Our goal is a Drude plasma energy of 7.20 eV for W (bcc), within 0.04 eV, and the setting we can change is the biaxial strain in the (001) plane. We find it by running r2SCAN calculations in the unnamed code. Before we look for an answer, keep in mind that calculations can only be run at a fixed set of settings, namely -3, -1.5, 0, +1.5 and +3 %.

As a starting point we choose 0 %, and the calculation gives 7.45 eV.
So far the value is too high. To learn which way to move, we need a second point, and we take it at -3 %. The result is 7.98 eV.
A linear estimate from the last two runs puts the target at about +1.4 %. The nearest setting we can use is +1.5 %, which gives 7.32 eV.
The last two runs define a straight line, and that line reaches the target near +2.3 %. The closest setting on offer is +3 %. It gives 7.19 eV.
That result lies within the tolerance, and we can stop here. The search took four runs.